Finding the strain along [010] under uniaxial stress that gives CoMoGe2 (P2_1) its wanted mean nearest-neighbour distance

For CoMoGe2 (P2_1), we search for the strain along [010] under uniaxial stress that brings the mean nearest-neighbour distance to 2.4098 Å, within 0.0005 Å. Each run uses PBEsol in Quantum ESPRESSO. The available runs use -1, 0, +1 and +2 %, and nothing lies in between.

The search begins at 0 %, which gives 2.4057 Å. The current result is too low. Since stretching a crystal usually moves its atoms apart, the next run moves to +2 %, which gives 2.4109 Å. The target falls between the values at 0 % and +2 %. We therefore choose +1 %, between the two, and get 2.4084 Å. Neither +1 % nor +2 % reaches the target within the tolerance, although their results lie on either side of 2.4098 Å, and no setting exists between them. The search therefore reports +2 %, the closer of the two, with 2.4109 Å. Connecting the two results by a straight line gives about +1.6 % for the target.

The next table sums up the runs in the order in which the text describes them.

| strain (%) | mean nearest-neighbour distance (Å) |
|---|---|
| 0 | 2.4057 |
| 2 | 2.4109 |
| 1 | 2.4084 |